Determination of the biaxial strain in the (001) plane at which CsPbF3 (cubic perovskite) attains a target density

The question addressed was at which biaxial strain in the (001) plane the density of CsPbF3 (cubic perovskite) attains 6.020 g/cm³, within 0.010 g/cm³. It was answered by PBEsol calculations performed with GPAW. The accessible settings are restricted to -1.5, -0.75, 0, +0.75 and +1.5 %, and no runs are possible at any other value.

The first run, at 0 %, gave 5.949 g/cm³.

So far the result is too low. It is known that stretching a crystal usually lowers its density. Accordingly, -1.5 % is chosen as the next setting, and 6.089 g/cm³ is obtained.

According to a straight line through the last two runs, the target lies at about -0.76 %. The closest setting available, -0.75 %, gave 6.019 g/cm³.

This lies within the tolerance, and the search is ended.